Target: a density of 13.303 g/cm³ for ZrTa2W3C6 (Cm), give or take 0.008 g/cm³. The setting to find is the strain along [010] under uniaxial stress. Calculations are done with PBE in VASP 6.6.1. The available settings are -1.6, -0.8, 0, +0.8 and +1.6 %. There are no runs at any other setting.

The first calculation, at 0 %, yields 13.391 g/cm³. The value so far is too high. Since stretching a crystal usually lowers its density, the next setting to try is +0.8 %, on the side that this points to. It gives 13.350 g/cm³. A linear estimate from the last two runs gives about +1.72 %. The closest available setting is +1.6 %, and it gives 13.308 g/cm³. That is within the tolerance, so the search stops here.